### The minimum direct gap of MoTe2 (single layer) as a function of biaxial strain in its plane

At which biaxial strain in its plane does the minimum direct gap of MoTe2 (single layer) reach 1.456 eV, within 0.010 eV? I answer this question with calculations using HSE06 in VASP. The geometries come from an earlier relaxation with PBE. The available data are limited to the settings -1, -0.5, 0, +0.5 and +1 %.

A first calculation at 0 % yields 1.551 eV. That is too high, but from one point alone I cannot tell which direction lowers it. I therefore tried +1 % and obtained 1.458 eV. This meets the target of 1.456 eV within the tolerance, which concludes the search.